## Finding a crystal with a set band gap among crystals that contain oxygen

The task is to pick out, from 14 crystals that contain oxygen, a crystal whose band gap is 1.2 eV within 0.2 eV. Candidates are run one after another with PBEsol+D3(BJ) in GPAW. Table of formation energies for the candidates, taken from earlier calculations:

| candidate | structure | formation energy (eV/atom) |
|---|---|---|
| KBa2BrO6 | Fm-3m | −1.5477 |
| AlInO3 | R3c | −2.3749 |
| ZnSnO2 | I4mm | −1.3591 |
| SrLiO2 | P4/mmm | −2.0047 |
| Ag3IO | Pm-3m | −0.0943 |
| AlInCu2O4 | P2/m | −1.5511 |
| CdSnO2 | I4mm | −1.2411 |
| K2Ga2TeSO2 | Pmm2 | −1.1487 |
| Na3Li5O4 | P-43m | −1.5915 |
| SiO2 | Fd-3m | −2.7366 |
| GeO2 | Fd-3m | −1.4456 |
| AlHO2 | Pmmn | −2.3409 |
| Na3LiO2 | Pn-3m | −1.3987 |
| AlGaO3 | R3c | −2.5502 |

In earlier results for crystals that contain oxygen, a smaller band gap was mostly found together with a higher formation energy. This steers the choice.

First candidate: Ag3IO, band gap 0.0 eV.

Result below target. Next candidate K2Ga2TeSO2, whose formation energy of −1.1487 eV/atom is lower. It gives 0.0 eV.

Since the last result is too low, tried AlInCu2O4 (a lower formation energy, −1.5511 eV/atom) and got 1.1 eV.

Match found: this is the crystal that was looked for. Search closed.